Here we search for the strain along [001] under uniaxial stress that gives Cs2AgSbCl6 (Fm-3m) a volume per atom of 31.74 Å³, within 0.01 Å³. Each run is a calculation with PBE in Quantum ESPRESSO 7.5. Only the settings -3, -2, -1 and 0 % can be used for the runs, so we have to pick from this list.

At 0 %, the first calculation gives 31.90 Å³. The value so far is too high. Since stretching a crystal usually gives it more volume, the next run uses −1 %, and it gives 31.81 Å³. A linear estimate based on the last two runs points to about −1.8 %. At −2 %, the nearest available setting, the result is 31.74 Å³. That is close enough to the target of 31.74 Å³, so the search stops here after three runs.